Selecting among crystals of space group I4/mmm that contain oxygen by Young's modulus

Among 9 crystals of space group I4/mmm that contain oxygen, one with a Young's modulus of 158 GPa, to within 6 GPa, is sought. Each candidate is calculated in turn with MACE-MPA-0 in MACE.

Below is the formation energy of each candidate, taken from earlier calculations.

\begin{tabular}{lr}
\hline
candidate & formation energy (eV/atom) \\
\hline
Ba3Ru2O7 & -2.03 \\
Ba3In2O6 & -2.27 \\
Sr4Ti2NbSnO12 & -2.98 \\
Gd2AsO2 & -2.72 \\
ZnCd4O5 & -1.17 \\
Sr3Al2O6 & -3.04 \\
Ba3Sn2O7 & -2.41 \\
Mg4ZnO5 & -2.55 \\
BaSrTaInO6 & -2.76 \\
\hline
\end{tabular}

Earlier results for crystals of space group I4/mmm that contain oxygen show that those with a higher formation energy mostly have a lower Young's modulus. This trend guided the choice of candidates. The search starts with Ba3In2O6, which gives 91 GPa. With the value too low, the next candidate is BaSrTaInO6, with a lower formation energy (-2.76 eV/atom). It yields 189 GPa. A straight line through the last two results puts the target at a formation energy of about -2.60 eV/atom. Mg4ZnO5 comes nearest among those left, at -2.55 eV/atom, and gives 248 GPa. Mg4ZnO5 goes against the rule of thumb and moves away from the target. Other factors than the formation energy play a part, and the search goes on. With the value too high, the next candidate is Ba3Sn2O7, with a higher formation energy (-2.41 eV/atom). It yields 154 GPa. This is the crystal sought. The search took four runs.